Which of 11 crystals of space group P-6m2 that contain fluorine has a band gap of 3.956 eV, within 0.200 eV? The band gap is calculated with PBEsol in the unnamed code, one candidate at a time.

The following table gives the mean atomic mass, already known, for every candidate.

```
candidate,mean atomic mass (u)
La2HS2F,60
La2HSe2F,76
RbSrCO3F,36
Li2TaNbP2F2,48
HfGaN2F,59
Y2Cl3F3,43
ScZn2Te3F,83
Lu2Cl3F3,64
HfGaP2F,66
KSrCO3F,29
HfGaAs2F,83
```

For crystals of space group P-6m2 that contain fluorine, a smaller band gap has mostly been found together with a higher mean atomic mass in earlier results, and candidates are chosen on this basis.

1. The first candidate is RbSrCO3F, and its band gap comes out as 4.238 eV.
2. Since the result is too high, a higher mean atomic mass is required. The candidate Y2Cl3F3 (43 u) gives 4.089 eV.

The crystal looked for is thus identified, its result matching the target of 3.956 eV.